# Setting the volume per atom of Ga4SbAs2P (Cm) by share of Ga replaced by Al

Which share of Ga replaced by Al gives Ga4SbAs2P (Cm) a volume per atom of 24.817 Å³? A deviation of up to 0.090 Å³ is accepted. The volume per atom is calculated with GFN1-xTB in tblite. The available settings are 0, 25, 50 and 75 %. No others can be computed.

A first calculation at 50 % gives 23.462 Å³.

This is too low. With a single run the direction is unknown, so we test 75 % and get 22.886 Å³.

That step made the result worse. Going the other way, to 25 %, gives 24.126 Å³.

The value is still short of the target, though moving the right way. The next run, at 0 %, gives 24.764 Å³.

Close enough to the target of 24.817 Å³. The search ends after four runs.

All runs described above appear below, in order.

| share replaced (%) | volume per atom (Å³) |
|---|---|
| 50 | 23.462 |
| 75 | 22.886 |
| 25 | 24.126 |
| 0 | 24.764 |